This search goes through 10 crystals that contain aluminium to find one with a minimum direct gap of 1.8 eV, within 0.1 eV. The minimum direct gap is calculated with G0W0@PBE in VASP, one candidate at a time. These calculations start from structures that had already been relaxed with PBEsol.

The following table shows the mean atomic mass of each candidate, known in advance.

```
candidate           mean atomic mass (u)
MgAlSe2I (P2/m)                    67.23
BaZrAl2O6 (P4/mmm)                 37.85
AlGaIn2O6 (P-6m2)                  42.23
AlBSbAs (R3m)                      58.62
AlGa5As2P4 (Cm)                    54.11
Al3As2P (I-4m2)                    43.63
LaAlH6 (R-3m)                      21.49
Al2CO (P-6m2)                      20.49
AlF3 (ReO3 type)                   20.99
Al2GaP3 (P3m1)                     36.10
```

Among crystals that contain aluminium, those with a higher mean atomic mass have mostly shown a smaller minimum direct gap in earlier results. That rule guides the choice here. The first candidate is Al2GaP3, and its minimum direct gap comes out as 3.0 eV. Because the result is too high, we choose AlGaIn2O6, whose mean atomic mass of 42.23 u is higher. Its result is 3.7 eV. This time the rule of thumb did not hold: AlGaIn2O6 took us further from the target. Clearly the mean atomic mass is not the only factor, so we go on. Because the result is too high, we choose AlGa5As2P4, whose mean atomic mass of 54.11 u is higher. Its result is 2.2 eV. Next, we draw a straight line through the last two results. It meets the target near a mean atomic mass of 57.28 u, so we take AlBSbAs, the closest remaining candidate at 58.62 u, and get 1.8 eV. This is the crystal we were looking for, so the search is finished.